Identification of a crystal of prescribed density among crystals that contain phosphorus

Among 9 crystals that contain phosphorus, the one with a density of 4.58 g/cm³, within 0.20 g/cm³, was sought. The density was calculated for one candidate at a time with PBE in VASP. Each candidate's mean atomic mass, known beforehand, is shown below.

| candidate | structure | mean atomic mass (u) |
|---|---|---|
| Al4BSbP2 | I-42m | 37.8 |
| Ta3P4 | I4/mmm | 95.2 |
| B5P | P3m1 | 14.2 |
| SnP2 | fluorite | 60.2 |
| SbP3 | P-6m2 | 53.7 |
| AlB2P3 | R-3m | 23.6 |
| CdP | WC type | 71.7 |
| Al3BP4 | Pm-3m | 27.0 |
| TaPSe4 | F-43m | 88.0 |

Among crystals that contain phosphorus, a higher mean atomic mass has been found in earlier results to go mostly with a higher density, and the choice of candidates was guided accordingly.

1. First, Al4BSbP2 was calculated, yielding a density of 3.01 g/cm³.
2. As the value fell short of the target, SbP3, whose mean atomic mass is higher at 53.7 u, was calculated next and gave 3.25 g/cm³.
3. Too low a result led to the choice of a crystal with a higher mean atomic mass, namely CdP (71.7 u), which yielded 6.16 g/cm³.
4. A straight line through the last two results places the target at a mean atomic mass of about 61.9 u. Of the remaining candidates, SnP2 comes nearest (60.2 u), and it gave 4.45 g/cm³.

This crystal was therefore identified as the one sought, after four runs.